Question: which of 13 crystals that contain magnesium reaches a bulk modulus of 49.0 GPa, within 5.0 GPa? I answer it one calculation at a time, with PET-OMat-S+D3(BJ) in UPET.

From previous calculations, the candidates have the following mean nearest-neighbour distances:

```
candidate     structure  mean nearest-neighbour distance (Å)
MgAlSe2I           P2/m                                2.595
MgZn2HgSe2S2         P1                                2.406
Mg2SiPbP4           I-4                                2.360
Mg4Zn4TeSe7          Pm                                2.507
Mg5Te4Se            I-4                                2.675
MgSiN2              R3m                                1.785
CaMg2Se3          P-3m1                                2.757
NaLaMg4As4         P2/m                                2.716
MgGeN2             P3m1                                1.880
MgCdSn2P4           I-4                                2.522
Mg6TeS5              C2                                2.460
Mg2ZnSi3N6           Cm                                1.782
MgZn2Si3N6           Cm                                1.781
```

Among crystals that contain magnesium, a larger mean nearest-neighbour distance has mostly gone with a lower bulk modulus in earlier results. This guides my choice. I begin with MgZn2Si3N6 and get a bulk modulus of 166.8 GPa. The result is above the target, so the next pick has a larger mean nearest-neighbour distance. That is Mg5Te4Se, with 2.675 Å, and it gives 39.2 GPa. The last two results, joined by a straight line, point to a mean nearest-neighbour distance of about 2.606 Å. I pick MgAlSe2I, at 2.595 Å, and get 35.9 GPa. The result for MgAlSe2I moved away from the target, against the rule of thumb. So the mean nearest-neighbour distance is not all that counts. I continue. Since the result lies below the target, the next candidate has a smaller mean nearest-neighbour distance. It is Mg4Zn4TeSe7, at 2.507 Å, and it gives 52.2 GPa. This crystal fits, which ends the search.